## Target lattice parameter c of Ti2Ag (I4/mmm): scan over pressure

The task was to find the pressure at which the lattice parameter c of Ti2Ag (I4/mmm) reached 11.8136 Å, within 0.0030 Å. This was answered with calculations using PBEsol in VASP. Calculations were possible only at 0, 1.5, 3 and 4.5 GPa, so the search was restricted to these settings.

The search began with a run at 0 GPa and a result of 11.8699 Å. The value at that point was too high. Since pressure usually shortens the lattice parameters, the next run used 3 GPa, which gave 11.8285 Å. Drawing a straight line through the last two results gave about 4.1 GPa for the target. The run at 4.5 GPa, the nearest possible setting, gave 11.8131 Å. That result was close enough to 11.8136 Å, so the search stopped after three runs.